Target: a density of 4.10 g/cm³, within 0.20 g/cm³, among 12 crystals that contain calcium. Each candidate is calculated with PBE in VASP, one after the other. Each candidate's mean atomic mass is available in advance and appears in the table below.

```
candidate  structure  mean atomic mass (u)
Ca2TaVO6      P4/mmm                    41
SrCaF4        P4/mmm                    34
Ca2TiRuO6     P4/mmm                    33
CaCuO2          Cmcm                    34
Ca2Hg2SeC        P-6                    95
Ca2TiPbO6     P4/mmm                    43
CaAl2S4       spinel                    32
CaLi10Cd      P6/mmm                    18
CaTiSeO2        Amm2                    40
CaAg2Pt3        Cmmm                   140
CaIn2AsP      P6_3mc                    75
CaCu5          F-43m                    60
```

The choice of candidate follows a trend from earlier results for crystals that contain calcium: where the mean atomic mass is higher, the density is mostly higher as well.

The search starts with SrCaF4, which gives 3.68 g/cm³. Too low. The next candidate, Ca2TaVO6, has a higher mean atomic mass of 41 u and gives 5.51 g/cm³. The result lies above the target. Next is CaTiSeO2, whose mean atomic mass of 40 u is lower, and the calculation gives 3.97 g/cm³. With this value inside the tolerance, the crystal is the one sought, and the workflow finishes after three runs.